## An effective hole mass to order: picking from crystals that contain yttrium

The search covers 8 crystals that contain yttrium, looking for one with an effective hole mass of 0.46 mₑ, within 0.05 mₑ. Each candidate is calculated separately with PBEsol in GPAW. The atomic positions and cell shapes were taken from r2SCAN relaxations done beforehand.

Earlier calculations give the band gap of each candidate, as listed below.

| candidate | band gap (eV) |
|---|---|
| YScInN3 (C2/m) | 0.85 |
| YAlO3 (P3m1) | 2.66 |
| Y2Mg3As4 (P-43m) | 1.25 |
| Y2O3 (P-3m1) | 4.11 |
| YGa2InN4 (I-4) | 1.33 |
| Y2Mg3Bi4 (P-43m) | 0.87 |
| YAlGa2N4 (I-4) | 2.02 |
| LuYTa2O8 (C2) | 4.02 |

Earlier results for crystals that contain yttrium show that those with a larger band gap mostly have a larger effective hole mass. This guides the choice of the next candidate.

We begin with YAlO3. Its effective hole mass comes out as 1.29 mₑ.

Since the result is too high, the search turns to YScInN3, whose band gap is smaller at 0.85 eV. Its result is 0.49 mₑ.

This is the crystal the search was looking for, found after two runs.